# Finding the strain along [100] under uniaxial stress at which CaMoS2Cl (I-4m2) reaches a target transverse strain

Which strain along [100] under uniaxial stress gives CaMoS2Cl (I-4m2) a transverse strain of 0.9 %? We accept results within 0.1 %. The calculations use VASP 6.6.1 with LDA. The choice is limited to -3, -1.5, +1.5 and +3 %. A run at a setting in between is not possible.

The first setting is +3 %. It gives -0.9 %. With the value too low, and knowing that a crystal that is stretched in one direction usually shrinks across it, we choose -1.5 %. This run gives 0.4 %. We draw a straight line through the last two results. It meets the target near -3.2 %. We run at -3 %, the closest setting, and get 0.9 %. This meets the target. At -3 %, the value is 0.9 %. The search took three runs.